### Tuning the lattice parameter a of K2ReCl2F4 (P4/mmm) by pressure

The target is a lattice parameter a of 4.217 Å for K2ReCl2F4 (P4/mmm), within 0.007 Å. We calculate with PBE in SIESTA 5.4.2 to locate the pressure that gives it. Runs are available at 0, 3, 4.5 and 6 GPa and at no other setting.

The first run, at 0 GPa, gives 4.298 Å.

With the value too high, the study turns to the side that the physics favours, because pressure usually shortens the lattice parameters. It runs 3 GPa and obtains 4.216 Å. With this the search reaches 4.217 Å within the tolerance and stops.